This search identifies, among 14 crystals of four elements, a crystal whose maximum zone-centre phonon frequency without LO shift equals 582 cm⁻¹ within 20 cm⁻¹, calculating one candidate at a time (PBEsol, VASP). From earlier calculations, the candidates have the following mean nearest-neighbour distances:

| candidate | structure | mean nearest-neighbour distance (Å) |
|---|---|---|
| Al2GaP2N | I-4m2 | 2.1555 |
| Ba2LaAsO6 | Fm-3m | 2.1354 |
| Al3CuP2Se2 | P-4m2 | 2.3726 |
| Sr2HfTiO6 | P4mm | 2.0845 |
| SrCaTi2O6 | P4mm | 2.0333 |
| KHfPBr2 | P-6m2 | 2.7061 |
| HfNbCN | P4/mmm | 2.2297 |
| Al3GaAs2P2 | P-4m2 | 2.4036 |
| Mg2Zn2CdO5 | Imm2 | 1.9975 |
| MgGeSnS3 | P3m1 | 2.6830 |
| ScHf2TaO8 | I-4 | 2.0013 |
| HfZn2SiO6 | R3 | 1.8622 |
| RbTiCuN2 | P-4m2 | 2.1890 |
| CaMg2CdS4 | Cm | 2.4825 |

Earlier results show that crystals of four elements with a larger mean nearest-neighbour distance mostly have a lower maximum zone-centre phonon frequency without LO shift. The selection follows this trend.

1. For Sr2HfTiO6, the first candidate, the maximum zone-centre phonon frequency without LO shift is 825 cm⁻¹.
2. The value is too high. Al3GaAs2P2, with a larger mean nearest-neighbour distance (2.4036 Å), gives 431 cm⁻¹.
3. Joining the last two results by a straight line gives a mean nearest-neighbour distance of about 2.2813 Å for the target. HfNbCN, with 2.2297 Å, is nearest and gives 600 cm⁻¹.

The search stops here: this is the crystal sought.